Target: a lattice parameter c of 4.9176 Å for Se (P3_221), within 0.0300 Å. Setting: share of Se replaced by S. Method: PBE+D3(BJ) in GPAW 26.7.0. The available settings are limited to 0, 33.3, 44.4, 77.8 and 100 %.

The first run, at 77.8 %, gives 4.5846 Å. The value is too low so far. One run is not enough to tell which direction helps, so we try 44.4 % next, which gives 4.8329 Å. By a linear estimate from the last two points, the target sits at about 33 %. The run at 33.3 %, the closest available, gives 4.9112 Å. That falls within tolerance, which finishes the search in three runs.